From 13 crystals that contain antimony, a crystal with an electronic permittivity of 3.93, within 0.20, was sought. Each candidate was calculated individually with r2SCAN in the unnamed code.

Previously calculated values of the band gap for the candidates are summarised below.

```
candidate        structure  band gap (eV)
K2TaSbO6             Fm-3m           3.36
K3SbS4               I-43m           2.66
Ba2LuSbO6            Fm-3m           4.40
K2AgSbCl6            Fm-3m           1.58
Li2YSbTe2Se2          P2/m           0.89
Cs2Ca2SbAs            P4mm           2.06
Na3SbSe3S              R3m           1.57
Al5Sb4As               I-4           1.54
BSbO4             I4_1/amd           2.40
HfRhSb        half-Heusler           1.24
Al3SbAs2             I-4m2           1.51
Na3SbSe2S2            Fmm2           1.87
NbSbO4              Pna2_1           3.00
```

Candidates were selected using the trend found earlier for crystals that contain antimony: a larger band gap mostly came with a lower electronic permittivity.

The initial candidate, HfRhSb, gave an electronic permittivity of 14.60. The next candidate, Ba2LuSbO6, was chosen for its larger band gap of 4.40 eV, because the previous value was too high. It gave 4.03. This matched the target of 3.93 within the tolerance, so this crystal was the one being looked for.